Which of 11 crystals that contain vanadium has a density of states near the Fermi level of 0.65 states/eV per atom, within 0.01 states/eV per atom? We calculated the density of states near the Fermi level one candidate at a time with PBEsol in Quantum ESPRESSO.

For each candidate the mean nearest-neighbour distance is already known from earlier calculations:

| candidate | structure | mean nearest-neighbour distance (Å) |
|---|---|---|
| Ta2VN3 | P-62m | 1.99 |
| Ta3VC2N2 | P3m1 | 2.18 |
| Ta3VC4 | Pmmm | 2.17 |
| Nb3VC2N2 | P3m1 | 2.18 |
| ZrVSi2 | Pmc2_1 | 2.49 |
| V2GeO | Cmmm | 2.12 |
| VPd2 | Immm | 2.66 |
| VCrMo2N4 | P-6m2 | 2.06 |
| HfTiVN3 | I4mm | 2.05 |
| VWN2 | Imm2 | 2.11 |
| ZrV2N3 | Immm | 2.06 |

In earlier results for crystals that contain vanadium, the density of states near the Fermi level was mostly higher where the mean nearest-neighbour distance was larger. The search uses this as a guide.

Starting with VWN2, we obtain 0.49 states/eV per atom.

Since the result is too low, we chose Ta3VC2N2, whose mean nearest-neighbour distance is larger at 2.18 Å, and obtained 0.58 states/eV per atom.

Too low, so a larger mean nearest-neighbour distance was needed next. ZrVSi2, with a mean nearest-neighbour distance of 2.49 Å, yields 0.65 states/eV per atom.

With this the target of 0.65 states/eV per atom is met within the tolerance, and this crystal is the answer.